At what biaxial strain in the (10-10) plane does the band gap of TiSi3O8 (P3m1) reach 4.54 eV, within 0.03 eV? We answer this with r2SCAN calculations in VASP. Runs are limited to 0, +1.5, +3 and +4.5 %, and no intermediate settings are available.

A first calculation is made at 0 % and gives 4.73 eV. At the extreme setting used first, the value was too high. Settings on one side are therefore the only ones left, and +1.5 % was tried next. It gave 4.55 eV. With this, the target of 4.54 eV is met within the tolerance, and the search stops here.